The task is to find, among 14 crystals of space group P-4m2 that contain nitrogen, one whose Young's modulus is 170.8 GPa, within 10.0 GPa. Candidates are calculated one after another with PET-OMAD-S in UPET.

Earlier calculations give the following values of volume per atom for the candidates:

```
candidate  volume per atom (Å³)
ScInN2                   14.840
Pt2BrN                   16.229
Al2PN                    14.780
TiAlN2                   11.254
GaIn3N4                  14.411
InBN2                     9.927
Pt2NCl                   14.993
Ni2NF                     9.953
GaBN2                     8.359
AlBN2                     8.067
Y3GaN4                   15.996
Al4SbP2N                 18.934
YGaN2                    14.430
GaAl3N4                  10.714
```

We choose candidates with one rule in mind: in earlier results for crystals of space group P-4m2 that contain nitrogen, those with a larger volume per atom mostly had a lower Young's modulus.

First up is AlBN2, which gives 412.0 GPa.

The value is above the target. A larger volume per atom is therefore sought, and Al2PN (14.780 Å³) is calculated next, giving 168.2 GPa.

This is the crystal we were looking for, so the search ends here.